# Finding the biaxial strain in the (100) plane that gives Al2In4SbAs5 (Cm) a chosen strain normal to the plane

For Al2In4SbAs5 (Cm), we want the biaxial strain in the (100) plane that gives a strain normal to the plane of 1.5 % within 0.1 %. Calculations with PBEsol in GPAW settle this. Runs are possible only at the following settings: -2, -1, +1 and +2 %.

Our first run is at -1 %. It yields 0.7 %.

The value so far is too low. Since a crystal that is stretched in a plane usually gets thinner across it, the next run uses -2 %, which gives 1.5 %.

This is within the tolerance, so the search ends here.